**Screening crystals of space group P4/mmm for a given longitudinal speed of sound**

Among 9 crystals of space group P4/mmm, I searched for one whose longitudinal speed of sound equals 5.253 km/s to within 0.100 km/s, using WC calculations in SIESTA, one candidate at a time.

The table below gives the mean nearest-neighbour distance of every candidate, taken from earlier calculations.

```
candidate,mean nearest-neighbour distance (Å)
MgPd,2.736
Mg3BN3,1.776
Y2ZnRh,2.967
TiIn,2.972
CaCuO2,2.061
Pb2SeS,3.025
TiAl,2.802
LiPSe2,2.592
TiGa,2.783
```

Earlier results for crystals of space group P4/mmm show that those with a larger mean nearest-neighbour distance mostly have a lower longitudinal speed of sound. I used this to guide the choice of the next candidate.

For the first candidate, Y2ZnRh, the calculation gives 4.357 km/s. Because this is too low, I picked MgPd next, with a smaller mean nearest-neighbour distance (2.736 Å). The calculation yields 4.684 km/s. The value is below the target. Moving to a smaller mean nearest-neighbour distance, I calculated LiPSe2, whose mean nearest-neighbour distance is 2.592 Å, and found 5.264 km/s. That is within the tolerance of the target, and I stopped the search at this crystal.